Target: a formation energy of -1.922 eV/atom, within 0.080 eV/atom. Candidates: 13 crystals that contain barium. Each is calculated in turn with LDA in the unnamed plane-wave code.

Earlier calculations give the volume per atom of each candidate:

\begin{tabular}{lrr}
\hline
candidate & structure & volume per atom (Å³) \\
\hline
Ba2TiSnO6 & P4mm & 12.98 \\
BaPbO3 & Imma & 15.18 \\
Ba2GeSn5 & Amm2 & 28.57 \\
BaEuTi2O6 & I-42m & 11.73 \\
Ba4I5Cl3 & Pm & 34.71 \\
BaI2 & Pnma & 38.55 \\
BaSeS & Cc & 29.10 \\
BaTaS3 & P6\_3/mmc & 21.73 \\
BaSrHf2O6 & Pmc2\_1 & 13.59 \\
BaCoO2 & P3\_121 & 15.15 \\
BaNbO3 & cubic perovskite & 13.20 \\
BaCaZr2O6 & P4/mmm & 13.83 \\
BaTi2SnO7 & Imma & 11.97 \\
\hline
\end{tabular}

In earlier results for crystals that contain barium, volume per atom and formation energy mostly rise together. A candidate with a larger volume per atom is therefore expected to have a higher formation energy. BaSrHf2O6 comes first. Its formation energy is -3.695 eV/atom. Too low. Next comes BaSeS, with a larger volume per atom of 29.10 Å³. Result: -1.499 eV/atom. By a straight line through the two latest results, the target lies near a volume per atom of 26.11 Å³. Ba2GeSn5, at 28.57 Å³, is nearest and gives -0.519 eV/atom. Ba2GeSn5 breaks the rule of thumb by moving away from the target. The volume per atom is not the only factor. The search continues from here. Since the value is too high, BaCoO2 is tried next for its smaller volume per atom of 15.15 Å³. It gives -1.912 eV/atom. That matches -1.922 eV/atom within the tolerance. The search stops after four runs.